This search looked among 10 crystals of space group Imm2 that contain bromine for one with a band gap of 0.678 eV, within 0.100 eV, calculating one candidate after another with PBE in GPAW. For each candidate the formation energy was known from earlier calculations, as listed in the following table.

| candidate | formation energy (eV/atom) |
|---|---|
| PdPtBr8 | −0.2389 |
| Ag2IBr | −0.3286 |
| Zn3Ge3P4Br4 | −0.1333 |
| CsAlBrF2 | −2.3710 |
| CsRbSnBrCl5 | −1.5219 |
| CsKBa4As2Br4 | −1.6342 |
| Na3LiBrCl3 | −1.7491 |
| CsGaBrF2 | −2.0598 |
| CsInBrF2 | −2.0736 |
| CsTlBrF2 | −1.8840 |

For crystals of space group Imm2 that contain bromine, a higher formation energy had mostly gone with a smaller band gap in earlier results, and this was used to decide which candidate to try.

First, PdPtBr8 was calculated: 0.000 eV.

This was too low, so a crystal with a lower formation energy came next: Ag2IBr, whose formation energy was −0.3286 eV/atom. It gave 0.642 eV.

This one fell within the tolerance and was taken as the result of the search for 0.678 eV.